The question is which of 11 crystals that contain tin has a mean nearest-neighbour distance of 2.17 Å, within 0.04 Å. The mean nearest-neighbour distance is calculated for one candidate at a time with rSCAN in VASP 6.6.1. The mean atomic mass is already known for each candidate and is listed in the following table.

```
candidate,structure,mean atomic mass (u)
Si4Ge7Sn5,P3m1,75.89
LaSnPb2,P4/mmm,168.00
Ag3Pd3Sn2,Pmm2,110.04
Nb3GeSnC3,Pmm2,63.26
Ca2ZrSnO6,Fm-3m,38.61
SiSn,wurtzite,73.40
Si2GeSn,R3m,61.88
HfSnO4,Cmmm,60.20
Ge3Sn3N8,R-3m,49.01
GeSnCO,P3m1,54.84
Sn3TeSe2,P-3m1,106.95
```

For crystals that contain tin, the mean nearest-neighbour distance is mostly larger where the mean atomic mass is higher, according to earlier results. This relation informs the selection.

The first calculation concerns GeSnCO. Its mean nearest-neighbour distance comes out at 2.10 Å.

Because the result lies below the target, the choice falls on a crystal with a higher mean atomic mass, namely HfSnO4 (60.20 u). The calculated value is 2.07 Å.

Against the expected tendency, HfSnO4 takes the result further from the target. The mean atomic mass evidently does not determine the outcome alone, and the search goes on. To bring the result up, a candidate with a higher mean atomic mass is needed. The next calculation is for Nb3GeSnC3, with a mean atomic mass of 63.26 u, and gives 2.16 Å.

This satisfies the tolerance, so the crystal is the one sought. The search required three runs in total.